Search among films with (001) faces for a wanted electron affinity

Among 13 films with (001) faces, one with an electron affinity of 1.06 eV to within 0.10 eV was sought. Candidates were calculated one at a time with HSE06@PBE in GPAW 26.7.0. All crystal structures were relaxed beforehand with PBEsol.

For reference, the table below lists the band gap of all candidates, taken from earlier calculations.

```
candidate     crystal structure                     film  band gap (eV)
BaCl2(001)                 Pnma                   18.7 Å           6.40
NaZnF3(001)                Pnma                    8.1 Å           6.12
AlH3(001)                  Pnnm                    8.6 Å           3.31
GeO2(001)                  Pbcn                    7.2 Å           3.82
SiGe7(001)                 C2/m          8.0 Å, H-capped           1.74
RbCl(001)             rock salt                    6.5 Å           6.02
Al2SiO5(001)               Cmcm                   13.6 Å           6.85
MgS(001)                      –  10 Å, Mg at the surface           4.01
PbI2(001)                rutile                    9.5 Å           2.76
Ta3N5(001)                    –  10 Å, Ta at the surface           2.38
ZrS2(001)                P2_1/c                   15.6 Å           1.93
Rb2CaH4(001)             I4/mmm                    7.3 Å           4.04
CdS2(001)                  Pa-3                    9.4 Å           2.03
```

The choice of candidates was guided by earlier results for films with (001) faces, in which those with a larger band gap mostly show a smaller electron affinity. First in line is PbI2(001), yielding 3.58 eV. The value lies above the target. The search therefore moves to BaCl2(001), whose band gap of 6.40 eV is larger, and obtains 1.13 eV. Hence this crystal is the one being looked for, and no further candidates need to be examined.